Runs at different values of the pressure were performed with PBE in VASP in order to bring the lattice parameter a of LaTaTe (P4/nmm) to 3.960 Å, within 0.005 Å. Only the settings 0, 2, 4 and 8 GPa could be sampled in the runs.

A first run at 0 GPa gives 4.007 Å. Because pressure usually shortens the lattice parameters, and the current value is too high, the search was moved to 2 GPa. There, 3.987 Å was obtained.

A straight line through the last two results reaches the target at about 4.7 GPa. The nearest available setting, 4 GPa, gives 3.963 Å. The target value, 3.960 Å, is thus reached within the tolerance, and the search was stopped.